At which biaxial strain in the (001) plane does the density of Ca2ZnN2 (I4/mmm) come to 3.666 g/cm³, within 0.007 g/cm³? We answer this with PBEsol calculations in VASP 6.6.1. Calculations are available only at 0, +0.8, +1.6 and +2.4 %.

The calculation at +0.8 %, the starting point, gives 3.623 g/cm³.

It is known that stretching a crystal usually lowers its density. As the result was too low, the search moved to 0 % and obtained 3.670 g/cm³. The result meets the target of 3.666 g/cm³ within the tolerance, ending the search after two runs.